The task is to find the biaxial strain in the (0001) plane that brings the minimum direct gap of In2O3 (R-3c) to 1.06 eV. A deviation of up to 0.01 eV is accepted. We use PBE in VASP 6.6.1. We can compute results at -1, 0, +1 and +2 %, and at no other setting.

The first run, at 0 %, gives 1.02 eV. This is too low. One run does not show which way to go. So a second run is made at +1 %. It gives 0.97 eV. Drawing a straight line through the last two results gives about -0.8 %. The run at -1 %, the nearest setting, yields 1.06 eV. This meets the target of 1.06 eV within the tolerance. The search ends after three runs.